**Screening crystals that contain aluminium by minimum direct gap**

There are 10 crystals that contain aluminium to choose from. We want one with a minimum direct gap of 1.3 eV, give or take 0.1 eV. We calculate one candidate at a time with B3PW91 in PySCF 2.15.1. Before these calculations, the structures had been relaxed with a different method, PBEsol. Below is the known mean atomic mass for each candidate.

| candidate | structure | mean atomic mass (u) |
|---|---|---|
| Al3GaSbAs3 | Pmm2 | 62.1 |
| AlGaIn2N4 | P3m1 | 47.8 |
| AlB3P4 | P-43m | 22.9 |
| AlCuAs2P2 | C2 | 50.4 |
| GaAlAs2 | Pmc2_1 | 61.6 |
| AlGaIn2As4 | P3m1 | 78.3 |
| AlGaCu2O4 | P-3m1 | 36.0 |
| AlInSbP | P-4m2 | 73.6 |
| Al2SbAs | P3m1 | 62.7 |
| AlGaIn2P4 | P3m1 | 56.3 |

Earlier results for crystals that contain aluminium show a trend. Those with a higher mean atomic mass mostly have a smaller minimum direct gap. I used this to choose the next candidate.

1. For AlGaIn2P4, the first candidate, we get 2.0 eV.
2. The value is too high, so the next crystal needs a higher mean atomic mass. We try AlInSbP (73.6 u) and get 1.3 eV.

This is within the tolerance of the target. So this is the crystal we were looking for.